This work finds, by LDA calculations with CP2K 2026.2, the biaxial strain in the (0001) plane for which the band gap of AlGa3O6 (R3) equals 2.3 eV to within 0.1 eV. The structures used here come from relaxations with PBE. Runs are available at -3, -1.5, 0, +1.5 and +3 % and at no intermediate values.

Initially, at 0 %, the value is 2.8 eV. This is too high, and one run does not indicate the direction, so a second run at -1.5 % follows. It gives 3.1 eV. Linear estimation from the last two points suggests about +2.5 %, so +3 % is run next, yielding 2.3 eV. This lies within the tolerance of the target, so the search ends after three runs.